Screening crystals of four elements by volume per atom

Which of 10 crystals of four elements has a volume per atom of 13.186 Å³, within 0.400 Å³? The volume per atom was calculated with PBEsol in VASP, one candidate at a time.

The table below gives the mean atomic mass of each candidate, which is known beforehand.

| candidate | mean atomic mass (u) |
|---|---|
| Ti2GaCuSe6 (R3) | 70.3 |
| Nb2MoCN2 (P3m1) | 53.6 |
| ZrPbS2F2 (P4mm) | 66.8 |
| HfHgCO (P3m1) | 101.8 |
| ZrHfNb2W2 (Pmma) | 137.2 |
| Si4Ge2SnC3 (R3m) | 41.2 |
| ScAl2In3N6 (Cm) | 44.0 |
| NaSn2BiO6 (P4/mmm) | 56.5 |
| CsYCdSe3 (Cmcm) | 95.2 |
| La2NiCuSb4 (P-4m2) | 110.9 |

Earlier data on crystals of four elements point the way here. Those with a higher mean atomic mass mostly show a larger volume per atom.

The search begins with ZrHfNb2W2, which gives 18.692 Å³.

Since the value is too high, the next candidate should have a lower mean atomic mass. That is La2NiCuSb4, at 110.9 u, and it yields 23.772 Å³.

Here La2NiCuSb4 moved the result away from the target, against expectation from the rule of thumb. The mean atomic mass alone does not settle it, and we go on. Since the value is too high, the next candidate should have a lower mean atomic mass. That is Nb2MoCN2, at 53.6 u, and it yields 10.517 Å³.

A straight-line estimate through the last two results lands at a mean atomic mass of about 65.1 u. Since ZrPbS2F2, at 66.8 u, is closest among the rest, it was run next and gave 16.766 Å³.

Drawing a straight line through the two most recent results gives a mean atomic mass of roughly 59.2 u. Among those left, NaSn2BiO6 (56.5 u) is nearest, and its result is 13.145 Å³.

That matches the target of 13.186 Å³, and the search ends with this crystal.